### The pressure required for a target volume per atom of Al2CdS4 (I-4)

The volume per atom of Al2CdS4 (I-4) should reach 19.66 Å³, within 0.10 Å³. The pressure needed for this is found from PBEsol calculations in Quantum ESPRESSO. Calculations are available only at the following settings: 0, 2, 4 and 6 GPa.

The first run, at 0 GPa, gives 22.12 Å³.
The value so far is too high. Since pressure lowers the volume per atom, the next run uses 2 GPa, which gives 21.15 Å³.
A straight line through the last two runs reaches the target at about 5.1 GPa. The nearest available setting, 6 GPa, gives 19.72 Å³.
This is within the tolerance, which ends the search after three runs.